Finding the biaxial strain in the (001) plane at which CoSbO3 (P4mm) reaches the wanted mean nearest-neighbour distance

The question was what biaxial strain in the (001) plane brings the mean nearest-neighbour distance of CoSbO3 (P4mm) to 1.9287 Å, give or take 0.0005 Å. I searched for the answer with rev-vdW-DF2 in VASP. The settings available to me are -1.6, -0.8, 0, +0.8 and +1.6 %, and nothing in between.

Starting at 0 %, I got a value of 1.9334 Å.

The last result was too high, and since stretching a crystal usually moves its atoms apart, -0.8 % was the sensible next setting. That run gave 1.9309 Å.

From a linear estimate based on the last two results, the target should lie near -1.50 %. I ran the closest available setting, -1.6 %, and got 1.9285 Å.

This is close enough to 1.9287 Å, and the search ended with that run.